Which of 10 crystals of space group P4/mmm has a Grüneisen parameter of 1.87, within 0.04? The Grüneisen parameter is calculated for one candidate at a time with PBEsol in Quantum ESPRESSO.

The bulk modulus of each candidate is known from earlier calculations and is listed in the following table.

| candidate | bulk modulus (GPa) |
|---|---|
| Y2SbP | 76 |
| K2NiCl4 | 15 |
| CuIr | 264 |
| AlCuPt2 | 225 |
| Rb2IBr | 12 |
| Mg4SiGe | 54 |
| YScS2 | 105 |
| CaPbS2 | 61 |
| SrCaTe2 | 38 |
| HfTaC2 | 300 |

For crystals of space group P4/mmm, earlier results indicate that the Grüneisen parameter is mostly larger when the bulk modulus is higher. The search makes use of this.

Starting with CaPbS2, we obtain a Grüneisen parameter of 1.69. The value falls short of the target, so we turn to a higher bulk modulus and calculate YScS2 (105 GPa), which yields 1.96. From the last two results, a linear estimate suggests a bulk modulus of about 90 GPa. We therefore calculate Y2SbP, whose bulk modulus of 76 GPa is the closest left, and obtain 1.72. The search ends here without a match for the target of 1.87. The results obtained so far, read alongside the guiding rule, indicate that the wanted crystal should have a bulk modulus between 76 GPa and 105 GPa. No candidate that remains untried has a bulk modulus in this interval. Of the crystals computed, YScS2 came closest, with a value of 1.96.